Finding the pressure that gives CaS (rock salt) a chosen density

At which pressure does the density of CaS (rock salt) reach 2.610 g/cm³, within 0.008 g/cm³? Calculations with SevenNet-l3i5 in SevenNet 0.13.0 answer this. Calculations are available only at the following settings: 0, 1, 2 and 4 GPa.

A first run at 0 GPa yields 2.564 g/cm³. The value so far is too low. Since pressure raises the density, the next setting should lie on the side this indicates, so we try 1 GPa. It gives 2.608 g/cm³. The search therefore ends after two runs, since the result is within the tolerance.